# Dependence of the formation energy of Mg5ZnO6 (C2/m) on the share of Mg replaced by Cd and search for a target value

The aim is to identify the share of Mg replaced by Cd for which the formation energy of Mg5ZnO6 (C2/m) equals −1.539 eV/atom to within 0.070 eV/atom. This is addressed by calculations with GPAW at the PBE level. The set of settings for which runs are possible is limited to 0, 40, 60, 80 and 100 %.

The first calculation, at 0 %, gives −2.452 eV/atom. With the first run placed at the extreme setting and its value too low, all remaining candidates lay on one side. Of these, 40 % was calculated next and yielded −1.834 eV/atom. The last two runs define a straight line that meets the target near 59 %. The closest setting that can be used is 60 %, which gives −1.562 eV/atom. The target value, −1.539 eV/atom, is thus reached within the tolerance, and the search was stopped.